Selecting one of the crystals that contain ruthenium by effective hole mass

The aim was to find, among 11 crystals that contain ruthenium, one whose effective hole mass is 0.27 mₑ to within 0.02 mₑ. I used PBEsol in VASP 6.6.1 and calculated one candidate at a time. The table below lists the minimum direct gap of each candidate, taken from earlier calculations.

| candidate | minimum direct gap (eV) |
|---|---|
| ZrAl2Ru (F-43m) | 0.307 |
| LiRuN (P6_3mc) | 1.030 |
| TiRuO3 (R3c) | 0.327 |
| Ba2RuH6 (Fm-3m) | 2.051 |
| TiRuTe (half-Heusler) | 1.350 |
| TaRuP (half-Heusler) | 1.563 |
| TaRuAs (half-Heusler) | 1.004 |
| RuSbS (P2_1/c) | 1.094 |
| RuAs2 (Pnnm) | 0.798 |
| Ru2Si3 (P-4c2) | 0.368 |
| FeRuS4 (P2/m) | 1.038 |

Among crystals that contain ruthenium, earlier results show that those with a larger minimum direct gap mostly have a larger effective hole mass. I used this to guide the choice. For the first candidate, FeRuS4, the effective hole mass is 0.85 mₑ. Since the result is too high, the next candidate has a smaller minimum direct gap. I chose RuAs2 (0.798 eV), which gives 0.28 mₑ. I therefore take this crystal as the answer to the search, after two runs in total.